**Shortest interatomic distance of PbTe (rock salt) as a function of isotropic strain**

We want the isotropic strain at which PbTe (rock salt) has a shortest interatomic distance of 3.257 Å, to within 0.010 Å. The runs below use PBEsol in the unnamed plane-wave code. For this question, the choice is limited to -3, -2, -1, 0, +1 and +3 %, since those are the only settings at which runs are possible.

Starting at 0 %, we obtain 3.221 Å. At this point the result is too low. It is known that stretching the lattice lengthens the bonds. Following that, the next run uses +1 %, and the value there is 3.253 Å. That meets the target within the tolerance, which ends the search after two runs.